## How the biaxial strain in the (001) plane controls the volume per atom of KSc3VP4 (P-43m)

The task is to find the biaxial strain in the (001) plane at which KSc3VP4 (P-43m) has a volume per atom of 26.004 Å³, to within 0.050 Å³, using calculations with LDA in GPAW 26.7.0. Only -2.4, -1.2, 0, +1.2 and +2.4 % are available as settings for the runs, and any answer must be chosen from among them.

A first run at 0 % gives a value of 25.638 Å³. Our current result is too low, and we know that stretching a crystal usually gives it more volume. This tells us which side of the range to search, and the next run, with +1.2 %, gives 25.855 Å³.

A linear estimate from the last two runs puts the target at roughly +2.0 %. The nearest setting available is +2.4 %, which gives 26.032 Å³. This meets the target of 26.004 Å³ within the tolerance, and the search is complete.

For reference, all of these runs are collected in the following table in the order they were made.

```
strain (%)  volume per atom (Å³)
0                         25.638
1.2                       25.855
2.4                       26.032
```